**Controlling the pressure of BN (zinc blende) with the volume per atom**

To find the volume per atom at which BN (zinc blende) has a pressure of 11.4 GPa (within 1.0 GPa), I ran PBEsol+D3(BJ) calculations in the unnamed plane-wave code. We can run the calculations at 5.565, 5.633, 5.797, 5.905 and 5.913 Å³ and at no other setting.

Starting at 5.905 Å³, the result is -6.9 GPa. So far the value is too low. The next setting follows from the fact that a smaller volume means a higher pressure, which points to 5.797 Å³. Its result is 0.1 GPa. From the last two runs, a linear estimate lands at about 5.623 Å³. At 5.633 Å³, the closest setting available, the result is 12.0 GPa. This is close enough to 11.4 GPa, and the search ends after three runs.